Here the task is to find which thickness of a film with (100) faces gives WO2 (rutile) a surface energy of 1.929 J/m², within 0.008 J/m², and PBEsol calculations in SIESTA do the work. Keep in mind, though, that runs are possible at 5, 7.5, 10 and 12.5 Å and nowhere in between.

We start at 5 Å, which gives 2.132 J/m². The first run lay at the limit of the available settings, and its value is too high. Of the settings left, 7.5 Å is taken next. The result is 1.994 J/m². Since the last step went the right way without reaching the target, 10 Å is next, and it gives 1.948 J/m². We're heading in the right direction, just not far enough yet. Going on to 12.5 Å gives 1.929 J/m². So we have hit the target of 1.929 J/m² within the tolerance, and it took four runs in total.